At what biaxial strain in the (0001) plane does the volume per atom of HfSe2 (CdI2 type) come to 24.8 Å³, within 0.1 Å³? To answer this, we ran calculations with optB88-vdW in CP2K at a sequence of settings. The calculations could only be carried out at -1.6, -0.8, 0, +0.8 and +1.6 %, so the answer has to be read from these settings.

Our starting point was 0 %, where the calculation gave 25.4 Å³. Since stretching a crystal usually gives it more volume, and the value found so far was too high, the search shifted to −0.8 %, where the result was 25.1 Å³.

A straight line through the last two runs reaches the target at about −1.60 %. The nearest available setting is −1.6 %, and the run there gave 24.8 Å³. That is close enough to the target of 24.8 Å³, and no further runs were needed.